Question: at which shear strain between [1-100] and [11-20] does the band gap of Ba2LaSbO6 (R-3) reach 3.459 eV, within 0.006 eV? Calculations with PBEsol in SIESTA answer it. The calculations can be done at 0, +0.75, +1.5 and +2.25 % and at no other setting.

The first run is at +1.5 %. It gives 3.469 eV. A second run is needed to find the direction, since the value is too high. At +2.25 % it gives 3.441 eV. The search ends without a match. The target 3.459 eV falls between the results for +1.5 % and +2.25 %, two neighbouring settings. Neither lies within the tolerance. +1.5 % comes closest, at 3.469 eV. Linear interpolation puts the target near +1.77 %.